The task is to locate the share of Ge replaced by Sn at which Mg2Ge (antifluorite) reaches a transverse speed of sound of 3.383 km/s, with a tolerance of 0.050 km/s. Calculations were done with PET-OMAD-S in UPET. Only the following settings can be checked: 0, 25, 50, 75 and 100 %.

A first calculation at 100 % returns 2.455 km/s. Run one was made at the end of the range and returned too low a value. That leaves settings on one side only. 75 % comes next and gives 2.670 km/s. The trend is right but the step was too small, so 50 % was tried next, giving 2.881 km/s. Not far enough yet. At 25 %, one step further, the result is 3.107 km/s. Right direction, but short of the target. Going on to 0 % gives 3.357 km/s. This lies within tolerance of the target of 3.383 km/s, and the search ends after five runs.